For Ti3NbN4 (I4/mmm), the biaxial strain in the (110) plane giving a volume per atom of 9.93 Å³, to within 0.01 Å³, was sought through a series of calculations with CHGNet 0.3.0 in the chgnet package. The runs were restricted to the following settings: -0.5, 0, +0.5 and +1 %.

The search began at 0 %, where the calculation gave 9.96 Å³. −0.5 % was tried next and gave 9.93 Å³. It had been chosen because the value was too high and because stretching a crystal usually gives it more volume. This met the tolerance, and the search stopped after two runs.